For ZnCd2WN4 (Pc), I determine with SevenNet-0 calculations in SevenNet the biaxial strain in the (001) plane at which the mean nearest-neighbour distance comes to 2.0139 Å within 0.0004 Å. For this question I was limited to -1.5, -0.75, 0, +0.75 and +1.5 %.

The initial run at 0 % gives a value of 2.0100 Å. At this point my result was too low. It is known that stretching a crystal usually moves its atoms apart, so the next setting I chose was +0.75 %, and it yielded 2.0123 Å. From a linear estimate based on the last two runs, I expect the target near +1.27 %. I run the closest available setting, +1.5 %, and obtain 2.0141 Å. The result agrees with 2.0139 Å within the tolerance, which concluded the search. In total I made three runs.